# The density of Mo2TeSe3 (P3m1) as a function of biaxial strain in the (0001) plane

We searched for the biaxial strain in the (0001) plane that brings the density of Mo2TeSe3 (P3m1) to 7.69 g/cm³ within 0.03 g/cm³, calculating each setting with PBE+D3(BJ) in VASP. The available runs are restricted to -2.4, -1.2, 0, +1.2 and +2.4 %, and intermediate settings were not computed.

The search began at 0 %, where the value is 7.42 g/cm³. So far the result is too low. Because stretching a crystal usually lowers its density, the search continued with -2.4 % and obtained 7.71 g/cm³. This is within the tolerance, which ends the search after two runs. Interpolated between the calculated points, the value would be exactly 7.69 g/cm³ at around -2.23 %.